Sought: a crystal among 13 crystals that contain hafnium whose formation energy is -3.0297 eV/atom, within 0.1000 eV/atom. The formation energy is obtained with MACE-MPA-0 in MACE 0.3.16, for one candidate at a time.

Values of the mean nearest-neighbour distance from earlier calculations are given below for all candidates.

```
candidate	mean nearest-neighbour distance (Å)
HfTaSi (Fmmm)	2.67
SrLiLaHf3O9 (P3m1)	2.12
ZrHf (WC type)	3.16
Mg4HfTiO8 (C2/m)	2.01
HfSn3O8 (R-3)	2.10
Hf2CrCN2 (I4/mmm)	2.17
HfSe (NiAs type)	2.73
Hf2TiNbO8 (Cmmm)	2.04
Hf3Sb2S3 (P-62m)	2.63
Ba2SrHfTi2O9 (Cmmm)	2.17
Zr2HfNbO8 (P2/m)	2.19
HfTiGe2 (Cmmm)	2.65
CsCaHfNbO6 (F-43m)	2.22
```

Among crystals that contain hafnium, a larger mean nearest-neighbour distance has mostly been found together with a higher formation energy in earlier results, and the selection was guided accordingly. The search begins with Hf2CrCN2, which gives -1.2001 eV/atom. Since the value is too high, a candidate with a smaller mean nearest-neighbour distance is chosen. Mg4HfTiO8 (2.01 Å) gives -3.0919 eV/atom. The target -3.0297 eV/atom is thereby met, so this crystal was taken as the one looked for.